Among 8 films that contain nitrogen, we seek one whose minimum direct gap equals 3.298 eV within 0.100 eV, evaluating the candidates one after another with r2SCAN in GPAW. Values of the mean nearest-neighbour distance from earlier calculations are available for all candidates and appear in the table that follows.

```
candidate	crystal structure	film	mean nearest-neighbour distance (Å)
AlN(110)	zinc blende	6.2 Å	1.8210
Si2GeN4(010)	P2_1/m	5.9 Å	1.6883
YN(110)	rock salt	6.9 Å	2.2267
In2AsN(100)	Pmn2_1	5.8 Å	2.2288
Al7As5N2(110)	–	14 Å, N at the surface	2.2338
InN(11-20)	wurtzite	7.1 Å	2.0979
BN(110)	zinc blende	5.1 Å	1.4800
ZrBN2Cl(100)	I-4m2	3.9 Å	1.6443
```

For films that contain nitrogen, earlier results indicate that the minimum direct gap is mostly smaller where the mean nearest-neighbour distance is larger, and the search made use of this. We begin with In2AsN(100), which gives 1.008 eV. With the result too low, the search moves to Si2GeN4(010), whose mean nearest-neighbour distance of 1.6883 Å is smaller, and obtains 1.978 eV. This is too low, so a crystal with a smaller mean nearest-neighbour distance comes next: BN(110), whose mean nearest-neighbour distance is 1.4800 Å. It gives 3.985 eV. With the result too high, the search moves to ZrBN2Cl(100), whose mean nearest-neighbour distance of 1.6443 Å is larger, and obtains 3.285 eV. The search thus ends with this crystal as the one that was sought.